## Search among crystals that contain cadmium for a target effective hole mass

Search over 13 crystals that contain cadmium for an effective hole mass of 2.142 mₑ, within 0.080 mₑ. Method: LDA. Program: SIESTA. One candidate per run. The crystal structures come from an earlier relaxation with PBE. Band gap for each candidate, from earlier calculations:

| candidate | structure | band gap (eV) |
|---|---|---|
| Mg3ZnCd2Hg2Se8 | Cm | 0.719 |
| Zn4CdS5 | I-4m2 | 1.676 |
| MgZn3Cd2Hg2Se8 | Cm | 0.358 |
| Cs2CdSnI6 | P4/m | 0.697 |
| Mg3Cd3TeS5 | P31m | 1.536 |
| MgZnCdHgSe4 | Aem2 | 0.577 |
| ZnCdSeS | P3m1 | 0.608 |
| CsRbCdSnI6 | Pm | 0.842 |
| Mg2Cd3HgTe6 | Cm | 0.696 |
| CsRbCdSnI6 | P2/m | 0.832 |
| ZnCd4Te5 | Imm2 | 0.490 |
| ScInCdO4 | Imma | 1.716 |
| ZnCdSn2O6 | R3 | 0.958 |

For crystals that contain cadmium, band gap and effective hole mass mostly rise together: a larger band gap, a larger effective hole mass. This guides which candidate comes next.

First candidate: ZnCd4Te5, with 0.132 mₑ. Too low, so the search moves to a larger band gap. Mg3Cd3TeS5 has 1.536 eV and gives 0.423 mₑ. The result is below the target. ScInCdO4 has a larger band gap (1.716 eV) and is tried next. It gives 2.181 mₑ. This is the crystal searched for. The search ends.